## Finding the share of Ti replaced by Ta that gives TiB2 (P6/mmm) the wanted maximum zone-centre vibration frequency

Task: find the share of Ti replaced by Ta at which the maximum zone-centre vibration frequency of TiB2 (P6/mmm) reaches 886.07 cm⁻¹, within 4.00 cm⁻¹. We answer this with PET-OMAD-S calculations in UPET. The available settings are 0, 33.3, 66.7 and 100 %. No other values can be used.

First we calculate at 100 %. This gives 787.34 cm⁻¹.

Our first run took an end setting. The value came out too low. So we can only move in one direction. We try 66.7 % and get 843.02 cm⁻¹.

A straight line through the last two points crosses the target near 41 %. The closest setting we can run is 33.3 %. It gives 888.46 cm⁻¹.

This is close enough to 886.07 cm⁻¹. We stop after three runs.